Calculations with MS2 in VASP, made for one candidate at a time, are to find which of 9 crystals that contain oxygen has a band gap of 3.732 eV, within 0.200 eV. Before these calculations, the structures were relaxed with PBEsol. Below, each candidate is listed with its mean atomic mass, which is already known.

```
candidate  structure  mean atomic mass (u)
TiO2          P3_121                 26.62
Hf2TaGeO8       Pmm2                 61.55
MoPb2O5         C2/m                 73.79
InHgO         P4/mmm                110.47
ZrHfPb2O6       Amm2                 78.01
ZrHfO4        P4/mmm                 55.62
ScTaO4          P2_1                 48.32
LaMg2TaO6        R-3                 46.45
HfTi3O8         Pmmm                 37.51
```

Previous results for crystals that contain oxygen show mean atomic mass and band gap mostly moving in opposite directions, those with a higher mean atomic mass having a smaller band gap. This guides the selection.

First, LaMg2TaO6 is calculated. Its band gap comes out as 4.526 eV. Since the value is too high, ZrHfO4 is chosen next for its higher mean atomic mass of 55.62 u. It yields 3.678 eV. This crystal meets the target, and the search ends after two runs.